Adjusting the pressure to set the volume per atom of ScAuGe (P6_3mc)

The task here is to find the pressure at which the volume per atom of ScAuGe (P6_3mc) comes to 16.905 Å³, within 0.100 Å³. We answer it by calculation with PBE in GPAW 26.7.0. Only a discrete set of settings can be examined here, namely 0, 5, 10 and 15 GPa.

We begin at 5 GPa and obtain 18.200 Å³.

The value so far is too high. Since pressure lowers the volume per atom, the next setting lies on the side that corrects this, and it is 10 GPa. It gives 17.525 Å³.

A straight line through the last two points meets the target at about 14.6 GPa. The nearest available setting, 15 GPa, yields 16.963 Å³.

That is within the tolerance. The answer is 15 GPa, with a value of 16.963 Å³, found after three runs.